# Searching among yttrium-doped crystals for a given substitution energy

We look among 14 yttrium-doped crystals for one with a substitution energy of 2.079 eV, within 0.100 eV. The candidates are calculated one after the other with MACE-MPA-0, using MACE 0.3.16. Previous calculations provide the change in volume per atom of each candidate, and the table below gathers them together.

\begin{tabular}{lrrr}
\hline
candidate & crystal structure & defect & change in volume (\%) \\
\hline
HfC & rock salt & Y-doped, cell of 32 atoms & 1.655 \\
HfNb3C4 & R-3m & Y-doped, cell of 32 atoms & 1.434 \\
ZrO2 & Pca2\_1 & Y-doped, cell of 24 atoms & 3.005 \\
ScAl2InO6 & R3 & Y-doped, cell of 40 atoms & 0.659 \\
HfTaC2 & R-3m & Y-doped, cell of 28 atoms & 1.715 \\
BaTiO3 & P4mm & Y-doped, cell of 40 atoms & -0.639 \\
ZrHf3O8 & Pmm2 & Y-doped, cell of 24 atoms & 4.071 \\
Cu2ZnSnSe4 & I-42m & Y-doped, cell of 32 atoms & 0.622 \\
LaBi2 & Cmce & Y-doped, cell of 24 atoms & -0.969 \\
Zr3HfO8 & Amm2 & Y-doped, cell of 24 atoms & 2.867 \\
Sc4C3 & I-43d & Y-doped, cell of 56 atoms & 0.832 \\
ThGa2 & P6/mmm & Y-doped, cell of 24 atoms & -0.674 \\
CaH2 & Pnma & Y-doped, cell of 24 atoms & -0.623 \\
NbN & WC type & Y-doped, cell of 36 atoms & 1.591 \\
\hline
\end{tabular}

Earlier results for yttrium-doped crystals show that those with a larger change in volume per atom mostly have a higher substitution energy. This guides the choice of the next candidate.

For the first candidate, Y-doped HfNb3C4, the substitution energy comes out at 1.682 eV.

That is too low, so the next candidate is a crystal with a larger change in volume per atom: Y-doped HfTaC2, whose change in volume per atom is 1.715 %. It gives 1.781 eV.

As the result lies below the target, the next choice is Y-doped Zr3HfO8, with a larger change in volume per atom of 2.867 %. It gives 1.258 eV.

Contrary to the rule of thumb, Y-doped Zr3HfO8 takes us further from the target. Clearly change in volume per atom is not the only factor, and we continue. Since the value falls short of the target, the next candidate should have a larger change in volume per atom. This is Y-doped ZrHf3O8, at 4.071 %, which yields 2.108 eV.

This is the crystal that was sought, so the search stops after four runs.